Search over pressure for a chosen mean nearest-neighbour distance of CaClF (P4/nmm)

The question is which pressure brings the mean nearest-neighbour distance of CaClF (P4/nmm) to 2.4888 Å, within 0.0040 Å. Each run uses PBEsol in VASP. Only the settings 0, 2.5, 5 and 10 GPa are available for runs.

Run one: 0 GPa, with 2.5357 Å. Because pressure usually brings the atoms closer together, a value that is too high points to 5 GPa. That setting gives 2.4891 Å. That meets the target of 2.4888 Å within tolerance. The search stops here, after two runs.